Calculations with PBE in VASP 6.6.1 determine which biaxial strain in the (010) plane brings the volume per atom of VWSi2 (Pmm2) to 14.418 Å³, within 0.020 Å³. Only the settings 0, +1.2, +2.4 and +3.6 % are accessible to the calculations.

Starting point: 0 %, with a result of 14.132 Å³. The current value is too low. Since stretching a crystal usually gives it more volume, the next run moves to +1.2 %, which gives 14.277 Å³.

The last two runs define a straight line that meets the target at about +2.4 %. At +2.4 %, the nearest setting available, the result is 14.417 Å³. With this result inside the tolerance of the target, the search is complete.